At which biaxial strain in the (001) plane the density of SrTiO3 (cubic perovskite) comes to 4.927 g/cm³, within 0.010 g/cm³, is settled here by calculations with PBE in VASP. Within this work, runs are possible at -1.6, -0.8, 0, +0.8 and +1.6 % and at no other settings.

Starting at 0 %, the calculation gives 4.977 g/cm³. It is known that stretching a crystal usually lowers its density. With the present value too high, the next run therefore uses +1.6 %, which yields 4.867 g/cm³.

From a straight line through the last two points, about +0.73 % should reach the target. Running at the nearest setting, +0.8 %, gives 4.922 g/cm³. With this value inside the tolerance, the search is complete after three runs.